### Which biaxial strain in the (0001) plane gives V2C (CdI2 type) the wanted mean nearest-neighbour distance

For V2C (CdI2 type), we look for the biaxial strain in the (0001) plane at which the mean nearest-neighbour distance equals 2.0339 Å to within 0.0006 Å. Each run uses MACE-MPA-0 in MACE. The available runs cover 0, +0.75, +1.5 and +2.25 % and no other settings.

The first run, at 0 %, gives 2.0222 Å. The value so far is too low. Since stretching a crystal usually moves its atoms apart, the next run moves to +0.75 %. It gives 2.0260 Å.

From the last two runs, a linear estimate gives +2.31 %. At +2.25 %, the closest available setting, the result is 2.0337 Å. That meets the target of 2.0339 Å within the tolerance. The search ends after three runs.